## Finding a crystal with a wanted volume per atom among crystals that contain selenium

Target: a volume per atom of 34.38 Å³, within 0.50 Å³, among 12 crystals that contain selenium. Candidates are computed one by one using PET-OMat-S in UPET 0.3.1.

The mean atomic mass is already known for all candidates:

| candidate | structure | mean atomic mass (u) |
|---|---|---|
| Mn2ZnSe4 | spinel | 70.16 |
| RbLiSe | P4/nmm | 57.13 |
| GaCuSiSe4 | I-4 | 68.18 |
| Hg5TeSe3S | Imm2 | 139.95 |
| ZnCdSeS | R3m | 72.21 |
| Zr6TeSe5 | P-62m | 89.15 |
| Y2SeO2 | P-3m1 | 57.76 |
| Zn2SeS | P-4m2 | 60.45 |
| Mg3Cd3Te5Se | P3m1 | 93.93 |
| ZnCr4CuSe8 | F-43m | 69.19 |
| CdHgSeS | P222_1 | 106.01 |
| MgPbTeSe | P3m1 | 109.52 |

Earlier results for crystals that contain selenium show that those with a higher mean atomic mass mostly have a larger volume per atom, which guides the choice.

The search begins with MgPbTeSe, at 37.56 Å³. Since the value is too high, we pick Mg3Cd3Te5Se with its lower mean atomic mass (93.93 u) and obtain 34.15 Å³. The target, 34.38 Å³, is met within tolerance, so the search ends with this crystal after two runs.